We look for a net spin moment per atom of 1.020 μB, within 0.030 μB, among 9 crystals that contain germanium, calculating one candidate at a time with PBE in SIESTA.

We start from the volume per atom values of the candidates, which come from earlier calculations:

\begin{tabular}{lrr}
\hline
candidate & structure & volume per atom (Å³) \\
\hline
CoGe & CsCl type & 12.67 \\
CoPd3Ge2 & Amm2 & 15.23 \\
MnCoNiGe & F-43m & 12.20 \\
MnNi2Ge & Heusler & 12.31 \\
InCo2Ge & Heusler & 13.98 \\
Co5PdSiGe2 & Amm2 & 12.58 \\
Co7SiGe & P3m1 & 11.23 \\
Co2Pd4SiGe2 & Pm & 14.42 \\
LaFePtGe2 & I-4m2 & 19.39 \\
\hline
\end{tabular}

For crystals that contain germanium, earlier results suggest that the net spin moment per atom is mostly smaller when the volume per atom is larger. We let this guide the search.

The calculation for MnCoNiGe, the first candidate, gives 1.252 μB. The result is above the target, so we move to a larger volume per atom. The crystal InCo2Ge, at 13.98 Å³, gives 0.345 μB. Fitting a straight line to the last two points suggests a volume per atom of about 12.66 Å³. The candidate closest to that is CoGe (12.67 Å³): 0.424 μB. The result is below the target, so we move to a smaller volume per atom. The crystal MnNi2Ge, at 12.31 Å³, gives 1.004 μB. That matches 1.020 μB closely enough, and we have found our crystal.